The question is which biaxial strain in the (001) plane brings the density of LaAlO3 (cubic perovskite) to 6.502 g/cm³ within 0.010 g/cm³. It is answered by runs with PET-OMat-S in UPET 0.3.1. Results can be obtained at -1, 0, +1 and +2 % only.

The first run, at 0 %, gives 6.421 g/cm³. So far the value is too low. It is known that stretching a crystal usually lowers its density. This points to −1 % as the next setting. The result is 6.501 g/cm³. This meets the target of 6.502 g/cm³. The search took two runs.